The question is which of 10 films that contain niobium has a surface energy of 1.39 J/m², within 0.07 J/m². I calculated the surface energy one candidate at a time with PBE in VASP 6.6.1.

Earlier calculations give the mean nearest-neighbour distance of each candidate, listed in the table below.

| candidate | crystal structure | film | mean nearest-neighbour distance (Å) |
|---|---|---|---|
| Zr3NbC4(11-20) | R-3m | 8.2 Å | 2.2115 |
| TiTaNbC3(010) | Imm2 | 8.9 Å | 2.1310 |
| ScNbSi4(010) | Amm2 | 5.5 Å | 2.5376 |
| NbMo2(0001) | CdI2 type | 11.2 Å | 2.6503 |
| TaNbAsP(010) | Pc | 14.5 Å | 2.5330 |
| TiNbN2(001) | I4_1/amd | 6.5 Å | 2.0865 |
| HfNbN2(11-20) | P-6m2 | 9.1 Å | 2.1445 |
| HfTaNbC3(110) | I4mm | 4.5 Å | 2.1841 |
| Nb3N5(001) | Cmcm | 15.5 Å | 1.9681 |
| NbVO4(100) | P-42_1m | 7.1 Å | 1.9035 |

I chose the next candidate using a trend from earlier results: for films that contain niobium, a larger mean nearest-neighbour distance mostly means a higher surface energy.

1. The first candidate is Zr3NbC4(11-20), and its surface energy comes out as 3.08 J/m².
2. Since the value is too high, the next choice is NbVO4(100), whose mean nearest-neighbour distance is smaller at 1.9035 Å. The result is 0.87 J/m².
3. A straight line through the last two results puts the target at a mean nearest-neighbour distance of about 1.9760 Å. Of the candidates left, Nb3N5(001) comes nearest with 1.9681 Å, and it gives 1.36 J/m².

This crystal is the one I was searching for.